At which share of W replaced by Mn does the density of W (bcc) come to 10.188 g/cm³, within 0.700 g/cm³? This was determined from SevenNet-0 calculations in SevenNet. Only the settings 0, 25, 50, 75 and 100 % are accessible in the present set of runs.

Our initial setting of 0 % gives 18.806 g/cm³. 25 % was tried next, because the first run, made at the end of the range of settings, gave a value that was too high and left candidates on one side only. It gave 16.372 g/cm³.

At 100 %, the setting closest to the linear estimate of 89 %, the result is 8.273 g/cm³. The linear estimate from the last two runs is about 82 %. Choosing the nearest setting, 75 %, gives 11.631 g/cm³. Linear interpolation between the results for the adjacent settings 75 % and 100 % reaches the target of 10.188 g/cm³ at about 86 %, but no available setting lies there. Both results fall outside the tolerance, and the closer one, 11.631 g/cm³, belongs to 75 %.